Selection from films that contain copper by electron affinity

The electron affinity is calculated with PBEsol in VASP for one candidate at a time, until one of 11 films that contain copper gives 3.43 eV within 0.08 eV. Earlier calculations give the following values of band gap for the candidates.

```
candidate       crystal structure                     film  band gap (eV)
TaCuS3(001)                  Pnma                   17.5 Å            0.3
CuBr(110)             zinc blende                   15.8 Å            0.9
AlCuSe2(110)                I-42d                    3.9 Å            2.5
NbCuO3(11-20)                R-3c                    5.1 Å            1.6
Cu2SiSeS2(010)               Imm2                   22.0 Å            0.3
BaCaCu2O3(100)                  –  13 Å, Ca at the surface            1.5
Li3Cu2I5(110)                   –  10 Å, Cu at the surface            1.5
TlCuSe2(110)                I-42d                    8.3 Å            0.2
LiCuBr2(100)               Pmn2_1                    4.0 Å            2.6
LuCuS2(11-20)                P3m1                    3.8 Å            2.0
CuBiS2(010)                  Pnma                    5.8 Å            0.8
```

Earlier results for films that contain copper show that those with a larger band gap mostly have a smaller electron affinity. This is used to guide the choice of candidates.

The first candidate is NbCuO3(11-20), with an electron affinity of 4.17 eV. The result is too high. AlCuSe2(110), whose band gap is larger at 2.5 eV, follows and gives 3.39 eV. The crystal sought is thus identified after two runs.